**Screening crystals of space group Cm by maximum zone-centre phonon frequency without LO shift**

Which of these 10 crystals of space group Cm reaches a maximum zone-centre phonon frequency without LO shift of 620.18 cm⁻¹, to within 20.00 cm⁻¹? To find out, we run PET-OMat-S calculations in UPET, one crystal after another. Each candidate's mean nearest-neighbour distance is known from previous calculations and is listed below.

| candidate | mean nearest-neighbour distance (Å) |
|---|---|
| Si2Ge7Sn3 | 2.52 |
| Si10GeC | 2.22 |
| TaNb5C5 | 2.16 |
| Ga3InAsN3 | 2.07 |
| MgVSbO6 | 1.87 |
| SiSn11 | 2.80 |
| TiReSnTe6 | 2.77 |
| In4AsP3 | 2.59 |
| In4Te2SeS | 2.84 |
| TiAlIn4As5P | 2.56 |

Previous results for crystals of space group Cm show maximum zone-centre phonon frequency without LO shift mostly decreasing as mean nearest-neighbour distance increases, so the candidates are chosen with that in mind. To begin, we calculate In4Te2SeS and obtain 274.63 cm⁻¹. Too low, so we pick a candidate with a smaller mean nearest-neighbour distance. TaNb5C5 has 2.16 Å and gives 690.20 cm⁻¹. From the last two results, a linear estimate gives a mean nearest-neighbour distance of about 2.27 Å. Si10GeC, at 2.22 Å, is the closest remaining candidate, and the calculation gives 622.87 cm⁻¹. Since the value is within the tolerance, this is the crystal the search was meant to find.